### Search among crystals that contain indium for a target density

To find which of 9 crystals that contain indium has a density of 4.56 g/cm³ within 0.09 g/cm³, I calculated the candidates one by one with PBE+D3(BJ) in CP2K. For all candidates, the mean atomic mass is known beforehand. The values are listed below.

| candidate | mean atomic mass (u) |
|---|---|
| In4AsP3 (Amm2) | 78.39 |
| Al3In2As4P (Cm) | 64.12 |
| In3Sb2P (I-4m2) | 103.16 |
| In2BSb3 (Imm2) | 100.95 |
| AlIn2SbP2 (P3m1) | 73.39 |
| Li2In3Ag3 (Cm) | 85.24 |
| GaIn3Sb2P2 (Amm2) | 89.96 |
| InBi (zinc blende) | 161.90 |
| SrInGe (Pnma) | 91.69 |

In earlier results for crystals that contain indium, the ones whose mean atomic mass is higher mostly have a density that is higher. This trend, which I apply only within crystals that contain indium, guided the choice.

The first candidate is In3Sb2P, whose density comes out as 5.35 g/cm³.

To bring the result down, I turned to Li2In3Ag3, which has a lower mean atomic mass of 85.24 u. Its result is 7.75 g/cm³.

The result of Li2In3Ag3 departs from the expected trend and moves away from the target, so more than the mean atomic mass is involved. The search went on. To bring the result down, I turned to Al3In2As4P, which has a lower mean atomic mass of 64.12 u. Its result is 4.36 g/cm³.

A straight line through the last two results puts the target at a mean atomic mass of about 65.37 u. Of the remaining candidates, AlIn2SbP2 comes nearest (73.39 u), and it gives 4.57 g/cm³.

With this result, the crystal meets the target value 4.56 g/cm³, and no further candidates were needed.